### A target formation energy among crystals of space group I-4m2 that contain sulfur

The aim is to find, among 11 crystals of space group I-4m2 that contain sulfur, one with a formation energy of −0.8945 eV/atom, within a tolerance of 0.0400 eV/atom. The calculations use PET-MAD-S 1.6 in UPET and are done one candidate at a time.

The mean atomic mass of each candidate is already known and is listed below.

| candidate | mean atomic mass (u) |
|---|---|
| Zn5TeS4 | 58.27 |
| ScGeSbS4 | 52.51 |
| GaSnSbS4 | 62.63 |
| PbBi2Te2S2 | 134.93 |
| InGeSbS4 | 62.49 |
| ZnCd2SeS2 | 72.22 |
| MgCd2SeS2 | 65.37 |
| W4BS | 129.71 |
| Zn3Cd2SeS4 | 62.82 |
| Mg2Zn3SeS4 | 45.20 |
| Mg3SeS2 | 36.00 |

The choice is guided by what earlier results show for crystals of space group I-4m2 that contain sulfur: where the mean atomic mass is higher, the formation energy is mostly higher as well. Starting with Mg2Zn3SeS4, we obtain −1.2265 eV/atom. The value lies below the target. The next candidate, Zn3Cd2SeS4, has a higher mean atomic mass of 62.82 u and yields −0.9058 eV/atom. So this is the crystal that was looked for, and no further candidates need to be checked.